For YGaN2 (P-4m2), the aim was to find the strain along [001] under uniaxial stress at which the uniaxial stress came to 1.5 GPa, to within 0.1 GPa. This was done by calculations with PET-OMAD-S, using UPET. No settings other than -1.5, -0.75, +0.75 and +1.5 % could be used for the runs.

The value obtained in the first run, at -0.75 %, was -0.8 GPa. The current result was too low. As more stretching needs more tensile stress, the setting was moved to +0.75 %, where the value came out at 0.8 GPa. By a linear estimate through the last two points, the target lay at about +1.41 %. At +1.5 %, the nearest setting that could be used, the result was 1.5 GPa. It fell within the tolerance, so the search stopped at this point.